## Exercise: setting the in-plane stress of VO2 (I4/mmm) by changing the biaxial strain in the (100) plane

Using MACE-MPA-0 in MACE 0.3.16, we search for the biaxial strain in the (100) plane at which the in-plane stress of VO2 (I4/mmm) equals 0.3 GPa within 0.1 GPa. The settings you can choose from are -1, -0.5, +0.5 and +1 %, and nothing in between can be run.

Our first run is at -0.5 %. The result is -0.2 GPa.

At this point the result is too low, and more stretching needs more tensile stress. The search therefore continues with +0.5 %, which yields 0.3 GPa. We are within the tolerance now, so the search stops here after two runs.